# The mean nearest-neighbour distance of crystals of 5 elements and a search for a set value

There are 11 crystals of 5 elements to choose from. We want one with a mean nearest-neighbour distance of 2.169 Å, give or take 0.020 Å. We calculate one candidate at a time with SevenNet-l3i5 in SevenNet.

For each candidate, the mean atomic mass is known in advance. The values are listed here.

```
candidate,structure,mean atomic mass (u)
AlGa4SbAs3P,Cm,68.34
LiYZrHfO6,I-4,46.16
ZrHfTi2VN5,Imm2,48.64
Al4In2BiAs4P,P3m1,73.10
InNi6SnBiSb,Pmm2,91.64
ZrHfSn2Pb4O12,Amm2,76.40
Li2In2Sn2Sb3As,Fmm2,92.11
AlGa4SbAsP3,Cm,59.55
SrCaHfPbO6,F-43m,60.94
Li2TaNbGe2O10,P2_1/m,37.06
CaZrHfPbO6,F-43m,61.30
```

The choice was guided by earlier results for crystals of 5 elements. In that group, those with a higher mean atomic mass mostly have a larger mean nearest-neighbour distance. First we calculate AlGa4SbAs3P. It gives 2.468 Å. The value is too high, so the next crystal needs a lower mean atomic mass. We try LiYZrHfO6 (46.16 u) and get 2.159 Å. The value is close enough to 2.169 Å. This crystal is the answer.